Protocol: the share of Na replaced by Li needed for a target Debye temperature of NaBr (rock salt)

The question is at which share of Na replaced by Li the Debye temperature of NaBr (rock salt) reaches 226 K, within 3 K. I answer it with PET-OMAD-S calculations in UPET. My calculations are restricted to the settings 0, 25, 75 and 100 %, so I cannot evaluate any value in between.

I begin with a run at 100 % and obtain 279 K. The first run, at the extreme end of the available settings, gave a result that was too high, so only the settings on one side of it remain. I continue with 75 %, which gives 261 K. I estimate the target at about 26 % with a straight line through the previous two runs. Running at 25 %, the nearest setting, I obtain 227 K. The result lies within the tolerance. I end the search after three runs.